This part of the data set looks for a crystal among 13 crystals of space group Cmcm whose volume per atom is 24.5 Å³, to within 0.6 Å³. Candidates are calculated one after the other with PBE in GPAW 26.7.0. The table below gives the mean atomic mass of each candidate, which was already known before the search began.

| candidate | mean atomic mass (u) |
|---|---|
| ZrPbH3 | 60.3 |
| Si3Ge | 39.2 |
| WO3 | 58.0 |
| WSiGe | 94.9 |
| Al2O3 | 20.4 |
| SrLuCuS3 | 70.4 |
| MgAl2Cu | 35.5 |
| YTlGe | 122.0 |
| SiGe3 | 61.5 |
| TiSi2 | 34.7 |
| Ba4BiAs | 138.9 |
| CaMgF4 | 23.4 |
| Al2SiO5 | 20.3 |

The choice of candidates followed a trend seen in earlier results for crystals of space group Cmcm, where a higher mean atomic mass mostly comes with a larger volume per atom.

The search starts with Si3Ge, whose volume per atom comes out at 21.3 Å³. Being below the target, this calls for a higher mean atomic mass. The next candidate is therefore WO3, whose mean atomic mass of 58.0 u leads to 14.3 Å³. Contrary to the rule of thumb, WO3 took the value further from the target. The mean atomic mass evidently does not decide the outcome by itself, and the search goes on. Being below the target, this calls for a higher mean atomic mass. The next candidate is therefore WSiGe, whose mean atomic mass of 94.9 u leads to 14.6 Å³. To bring the value up, the search turns to Ba4BiAs, which has a higher mean atomic mass of 138.9 u. Its result is 42.8 Å³. Drawing a straight line through the two most recent results places the target near a mean atomic mass of 110.3 u. The nearest remaining candidate is YTlGe (122.0 u), which yields 24.4 Å³. This crystal is the one that was looked for, and the search stopped here.